For HfSeS (P3m1), find the biaxial strain in the (0001) plane that gives a mean nearest-neighbour distance of 2.545 Å, to within 0.001 Å. You compute each setting with LDA in SIESTA. For this task, you pick your runs from -1, -0.5, 0, +0.5 and +1 % and from nothing else.

The search begins at +1 %, which gives 2.556 Å. The current value is too high. From physics we know that stretching a crystal usually moves its atoms apart, so +0.5 % is the sensible next choice. It yields 2.552 Å. Drawing a straight line through the last two results puts the target near -0.38 %. The run at -0.5 %, the nearest setting, gives 2.545 Å. With this result the search is complete.